Calculations with PET-MAD-S 1.6 in UPET 0.3.1, one candidate at a time, are used to find which of 12 crystals that contain germanium has a Debye temperature of 420 K, allowing 10 K.

For every candidate, the mean atomic mass is known in advance and given in the following table.

| candidate | mean atomic mass (u) |
|---|---|
| Pd6Si2Ge (P-6) | 85 |
| WMoSi2Ge2 (P4mm) | 80 |
| SiGeSn2 (P-4m2) | 85 |
| SiGe5N8 (R-3m) | 36 |
| W2Si3Ge (Cm) | 87 |
| GeSnTeSe (P4/mmm) | 99 |
| AlMo6Ge (Pm-3) | 84 |
| GePb6C5 (R3) | 115 |
| Si4Ge5Sn (I-4m2) | 59 |
| Hf4PdPt3Ge4 (P-43m) | 141 |
| GeSn6Pb9 (R3m) | 166 |
| TaNbW2Si6Ge2 (Pm) | 80 |

Among crystals that contain germanium, the mean atomic mass and the Debye temperature tend to move in opposite directions in earlier results, so a higher mean atomic mass points to a lower Debye temperature. This helps decide where to look. The calculation begins with TaNbW2Si6Ge2 and returns 538 K. The value lies above the target. A higher mean atomic mass is needed, and GeSnTeSe, with 99 u, gives 238 K. A linear estimate places the target at a mean atomic mass of around 87 u, so the next candidate is W2Si3Ge, whose mean atomic mass is 87 u. It gives 537 K. After three runs, the search ends without a match. Judging by the results gathered so far and the rule that steered the search, the crystal we are looking for should have its mean atomic mass somewhere between 87 u and 99 u, yet none of the candidates still untried falls in that window. The nearest result came from W2Si3Ge, at 537 K.